**Locating the strain along [001] under uniaxial stress at which TiNb2CN2 (I4mm) reaches a set transverse strain**

Target: a transverse strain of 0.139 % for TiNb2CN2 (I4mm), give or take 0.030 %. The setting to find is the strain along [001] under uniaxial stress. Calculations are done with PBE in VASP. The available settings are -1.6, -0.8, +0.8 and +1.6 %. There are no runs at any other setting.

Starting point: +0.8 %, which gives -0.124 %.

We know that a crystal that is stretched in one direction usually shrinks across it. With the current value too low, that points to -1.6 %, and the run there gives 0.261 %.

Draw a straight line through the last two points: it hits the target near -0.84 %. We take -0.8 %, the closest setting, and get 0.130 %.

That is close enough to 0.139 %, within the tolerance, so the search ends after three runs.